I wanted one of 11 crystals of four elements with a transverse speed of sound of 2.72 km/s, within 0.06 km/s. The candidates were calculated one by one with MACE-MPA-0 in MACE 0.3.16.

For each candidate, the mean atomic mass is already available:

| candidate | structure | mean atomic mass (u) |
|---|---|---|
| Ti3Ta2CuRu4 | P4mm | 97.3 |
| AlGa2As2P | P3m1 | 57.9 |
| Cd2SiGeO6 | R3 | 42.2 |
| Ba3ZrPb2O9 | P4/mmm | 70.8 |
| ScInCu2S4 | P222_1 | 51.9 |
| Ba10Al10InPb | Pmm2 | 89.3 |
| Ba3Zr2TiO9 | P4/mmm | 52.4 |
| In2SiGeO7 | Cm | 40.2 |
| CaCdAsI | Pmm2 | 88.6 |
| Ti3Ni3SiGe2 | P-6 | 54.8 |
| AlGaTlP3 | Imm2 | 65.7 |

What helps here is that, in earlier results for crystals of four elements, a higher mean atomic mass has mostly come with a lower transverse speed of sound. So the mean atomic mass can guide which one to check.

AlGaTlP3 comes first, at 2.63 km/s. Too low means going to a lower mean atomic mass. For Ti3Ni3SiGe2 (mean atomic mass 54.8 u) the result is 3.34 km/s. From the last two results, a linear estimate gives a mean atomic mass of about 64.3 u. Of the remaining crystals, AlGa2As2P is nearest with 57.9 u. Its result is 3.01 km/s. After three runs, I have to report that the search came up empty. The results and the search rule both point to a mean atomic mass somewhere between 57.9 u and 65.7 u, and there's no untried candidate in that interval. AlGaTlP3's value of 2.63 km/s was the nearest we got.